Searching among crystals that contain oxygen for a given density

The question is which of 9 crystals that contain oxygen has a density of 6.4 g/cm³ to within 0.1 g/cm³. The density is obtained candidate by candidate from WC calculations in SIESTA. The following list gives the known mean atomic mass for all candidates.

```
candidate   structure  mean atomic mass (u)
AlGaAg2O4        P2/m                  47.1
BaSrTiSnO6       Pmmm                  48.8
Li7AgO4          P2/m                  18.4
LuSiO            R-3m                  73.0
HfPbO3           Pnma                  86.7
NaHf2BiO6      P4/mmm                  68.5
TiFe2BiO6          R3                  46.5
Zr2SiGeO8         I-4                  34.3
ZnCdO2             Cm                  52.4
```

Among crystals that contain oxygen, a higher mean atomic mass has mostly gone together with a higher density in earlier results. This trend, which we apply only within crystals that contain oxygen, guides our choice.

The search starts with Li7AgO4, for which the result is 2.4 g/cm³. That is too low, so the next candidate should have a higher mean atomic mass: ZnCdO2, with 52.4 u, which gives 6.4 g/cm³. This crystal satisfies the target of 6.4 g/cm³, which ends the search.